The question is which pressure brings the volume per atom of MoS2 (R3m) to 16.83 Å³, with a tolerance of 0.03 Å³. It is answered with PBE+D3(BJ) calculations in GPAW. No runs can be made at settings other than 0, 0.5, 1, 1.5 and 2 GPa.

The initial run is at 0 GPa. It gives 17.16 Å³. So far the result is too high. It is known that pressure lowers the volume per atom. This points to 0.5 GPa as the next setting, and it gives 16.99 Å³.

The linear estimate from the last two runs is about 0.97 GPa. The closest setting that can be run is 1 GPa, and it gives 16.84 Å³. With this result the target of 16.83 Å³ is met within the tolerance, after three runs in total.